Target density of AlCuAgPt (Pmmm): determination of the biaxial strain in the (001) plane

Calculations with PBEsol in Quantum ESPRESSO determine the biaxial strain in the (001) plane at which the density of AlCuAgPt (Pmmm) comes to 11.359 g/cm³, within 0.010 g/cm³. The choice of setting is restricted to -1, 0, +1 and +2 %.

First run: 0 %, with 11.541 g/cm³.

So far the value is too high, and stretching a crystal usually lowers its density. This points to +2 %, which gives 11.354 g/cm³. The result is within the tolerance, so the search stops here, after two runs.